Target: an elastic constant C44 of 70.96 GPa, within 2.00 GPa, among 16 crystals of space group I-42d. Each candidate is calculated in turn with r2SCAN in VASP. From earlier calculations, the mean nearest-neighbour distance of each candidate is:

```
candidate  mean nearest-neighbour distance (Å)
CuPN2                                    1.757
MgSiP2                                   2.323
CdGeAs2                                  2.498
TlAgS2                                   2.548
CdSiSb2                                  2.655
AlCuSe2                                  2.407
BeSnSb2                                  2.561
CdSnSb2                                  2.830
Cd2SeS                                   2.578
CdSnP2                                   2.537
AgInTe2                                  2.801
AlAgTe2                                  2.675
Be2TeSe                                  2.305
Cd2TeS                                   2.631
GaAuTe2                                  2.675
BeGeAs2                                  2.303
```

Among crystals of space group I-42d, a larger mean nearest-neighbour distance has mostly gone with a lower elastic constant C44 in earlier results, and the search uses this as a guide.

The first candidate is AgInTe2, and its elastic constant C44 comes out as 20.20 GPa. Too low. Moving to a smaller mean nearest-neighbour distance, the next candidate is MgSiP2 (2.323 Å), which gives 57.47 GPa. Since the result falls short, BeGeAs2 is chosen for its smaller mean nearest-neighbour distance of 2.303 Å. Result: 70.21 GPa. That matches the target of 70.96 GPa, and the search ends after three runs.